The aim here is to find the biaxial strain in the (001) plane at which ScGa2InO6 (Cm) has a density of 5.32 g/cm³, within 0.01 g/cm³. The density was calculated with SevenNet-0+D3(BJ) in SevenNet. Runs could be performed only at -1, 0, +1 and +2 %.

A first run at 0 % gives 5.39 g/cm³. Our value is too high. We know that stretching a crystal usually lowers its density, so the next setting to try is +2 %, and it yields 5.26 g/cm³.

A straight line through the last two runs reaches the target at about +1.1 %. The nearest available setting is +1 %, which gives 5.32 g/cm³. With this, the target of 5.32 g/cm³ is met within the tolerance, and the search is finished after three runs.